The aim is to find the biaxial strain in the (110) plane that gives SiC (zinc blende) a minimum direct gap of 5.203 eV, to within 0.020 eV. We run calculations with G0W0@PBE in ABINIT to find it. The structures used here come from an earlier relaxation with PBE. Only the following settings are possible for the runs: 0, +0.75, +1.5 and +2.25 %.

We start at 0 %. The result is 5.572 eV. The search started at one end of the range, and the result was too high. That leaves only the settings on one side. I chose +1.5 % for the next run. The result was 5.313 eV. A straight line through the last two runs reaches the target at about +2.14 %. The nearest setting we can use is +2.25 %. It gives 5.198 eV. So the target of 5.203 eV is met within the tolerance. It took three runs.